Among 10 crystals that contain aluminium, the one with a formation energy of -0.310 eV/atom, within 0.060 eV/atom, is sought. The formation energy is calculated for one candidate at a time with LDA in Quantum ESPRESSO.

Values of volume per atom from earlier calculations are given below for all candidates.

| candidate | volume per atom (Å³) |
|---|---|
| AlGaIn2O6 (R3) | 10.5 |
| Sc2AlInN4 (R-3m) | 10.5 |
| Y2AlGa2InN6 (P1) | 13.2 |
| LaScAl4 (F-43m) | 19.4 |
| Al2Cu (I4/mcm) | 14.0 |
| Al2Mo (P4/mmm) | 18.3 |
| AlCu (R-3m) | 12.8 |
| AlCoW (P3_112) | 12.9 |
| TiAl3N4 (P-43m) | 10.6 |
| Al3NiCu2 (P4/mmm) | 12.0 |

Earlier results for crystals that contain aluminium show that those with a larger volume per atom mostly have a higher formation energy. This was used to guide the choice of candidates.

The search is started with Al2Mo, which gives -0.040 eV/atom. With the result above the target, Al2Cu is selected next for its smaller volume per atom of 14.0 Å³. This yields -0.194 eV/atom. Assuming a linear relation between the last two points, the target corresponds to a volume per atom of roughly 10.8 Å³. Among the candidates left, TiAl3N4 is closest at 10.6 Å³, and it yields -1.582 eV/atom. Based on a straight line through the last two values, the target lies at a volume per atom of approximately 13.7 Å³. The closest candidate not yet calculated is Y2AlGa2InN6, at 13.2 Å³, and its result is -1.185 eV/atom. The search was concluded without a match. The volume per atom required to reach -0.310 eV/atom was estimated from the preceding results and the guiding rule to lie between 13.2 Å³ and 14.0 Å³, but none of the untried candidates has a value in that range. The nearest value, -0.194 eV/atom, was found for Al2Cu.